Search over biaxial strain in the (001) plane for NdGaO3 (Pnma). Target volume per atom: 11.65 Å³ ± 0.02 Å³. Method PBEsol, program VASP 6.6.1. Only 0, +1, +2 and +3 % are open for calculation.

The first calculation, at 0 %, returns 11.42 Å³. Current result: too low. Because stretching a crystal usually gives it more volume, +1 % is the setting to try next. The run gives 11.54 Å³. Drawing a line through the last two results gives about +1.9 %. At +2 % the result is 11.65 Å³. This result is close enough to 11.65 Å³, and the search ends.

For reference, the full sequence of runs is collected in the following table.

```
strain (%)	volume per atom (Å³)
0	11.42
1	11.54
2	11.65
```